The question was at which biaxial strain in the (0001) plane the mean nearest-neighbour distance of Mo2SeS3 (P-3m1) comes to 2.4435 Å, within 0.0010 Å. I answered it by calculations with PBE+D3(BJ) in VASP. The calculations can only be carried out at 0, +1, +2 and +3 %, so the answer is limited to these settings.

At 0 %, the first calculation gave 2.4215 Å.

It is known that stretching a crystal usually moves its atoms apart. As the value was too low, the next run used +2 %, and the result was 2.4358 Å.

Drawing a straight line through the last two results, one arrives at about +3.1 %. The closest setting available is +3 %, and it gave 2.4435 Å.

As this is within the tolerance, no further runs were needed. The search took three runs in total.